### Tuning the volume per atom of Hf4Co4Si7 (I4/mmm) by biaxial strain in the (001) plane

The aim was to find the biaxial strain in the (001) plane that brings the volume per atom of Hf4Co4Si7 (I4/mmm) to 14.244 Å³, within 0.020 Å³. I calculated it with SevenNet-0 in SevenNet 0.13.0. Only the settings 0, +1, +2 and +3 % are open to calculation here.

My first run was at 0 %, and the result is 13.943 Å³.

The current value is too low. From physics, stretching a crystal usually gives it more volume. The next setting is therefore +1 %, and there the value is 14.092 Å³.

Taking the last two runs and joining them by a straight line gives about +2.0 % for the target. Running +2 %, the closest available, gives 14.246 Å³.

This is within the tolerance, so I ended the search here.